We want to find the strain along [100] under uniaxial stress at which MgV2O6 (C2/m) has a band gap of 2.477 eV, to within 0.006 eV, using PBEsol calculations in SIESTA. Calculations are available only at the following settings: -1.6, -0.8, 0, +0.8 and +1.6 %.

The first run, at 0 %, gives 2.500 eV. Since the result is too high and one point says nothing about the trend, we add a run at -0.8 %. It gives 2.533 eV. Drawing a straight line through the two most recent results, the target lies at roughly +0.56 %. At the nearest setting, +0.8 %, the result is 2.473 eV. This is within the tolerance, so the search ends here after three runs.

For reference, all of the runs discussed so far are collected in the following table in the order in which they were made.

```
strain (%)  band gap (eV)
0                   2.500
-0.8                2.533
0.8                 2.473
```